The task is to find, among 13 crystals that contain titanium, a crystal with a formation energy of -0.7305 eV/atom, to within 0.1000 eV/atom. Each candidate is calculated separately with PBEsol in VASP. Previous calculations provide the mean nearest-neighbour distance of each candidate. The table lists them.

```
candidate   structure  mean nearest-neighbour distance (Å)
Sr3Ti2RuO9      P-3m1                               2.1062
ZrTiO4          I-4m2                               1.9796
TiSi         P6_3/mmc                               2.4522
Zr3HfTi2N6      P-3m1                               2.1946
Ti2TaB6          R-3m                               1.9604
TiMo6            Fmmm                               2.6946
Ti2GaTlS6        Pmm2                               2.3043
Ti2AgPd          Pmm2                               2.7461
Ti2SnPb3O9       Cmm2                               2.0304
TiNbSi4          F222                               2.5336
TiNiSi2Ge2         C2                               2.5599
TiTaNbRu3        Amm2                               2.6348
BaSrTiPbO6      F-43m                               2.1594
```

Earlier results for crystals that contain titanium suggest a rule. Those with a larger mean nearest-neighbour distance mostly show a higher formation energy, and this steers the choice.

The first candidate is TiMo6. Its formation energy comes out as -0.0433 eV/atom.

The value is too high. TiNbSi4, with a smaller mean nearest-neighbour distance of 2.5336 Å, comes next and gives -0.6680 eV/atom.

The search ends with this crystal, which meets the target after two runs.